An effective hole mass of 0.806 mₑ, within 0.050 mₑ, is sought among 14 crystals of four elements. Candidates are calculated one after another with r2SCAN+rVV10 in VASP. Earlier calculations provide the band gap of all candidates. They are collected in the table below.

| candidate | band gap (eV) |
|---|---|
| AlB2AsN2 (Cm) | 1.58 |
| WMoTe2S2 (P3m1) | 0.63 |
| TiSn2Se4S2 (P-3m1) | 0.32 |
| LiScRhSb (F-43m) | 1.02 |
| ScGe2SbTe5 (P3m1) | 0.41 |
| AsPTe2Se (R3m) | 0.52 |
| InBSbP (R3m) | 0.63 |
| Mg5CdPb6O12 (I4mm) | 1.56 |
| NbSn2BiO6 (R3) | 2.02 |
| Li2ZnSnS4 (Pc) | 2.72 |
| LaScAl2O6 (P-3m1) | 4.00 |
| GeBiSb3Se7 (P3m1) | 0.31 |
| GeBi3SbTe7 (P3m1) | 0.66 |
| YScAlN3 (P3m1) | 0.69 |

Earlier results for crystals of four elements suggest a rule. A larger band gap mostly comes with a larger effective hole mass. Candidates were chosen with this in mind. The search starts with NbSn2BiO6. The result is 0.598 mₑ. This lies below the target. A larger band gap is needed. Li2ZnSnS4 has 2.72 eV and gives 0.775 mₑ. This is the crystal that was looked for. No further crystals were checked.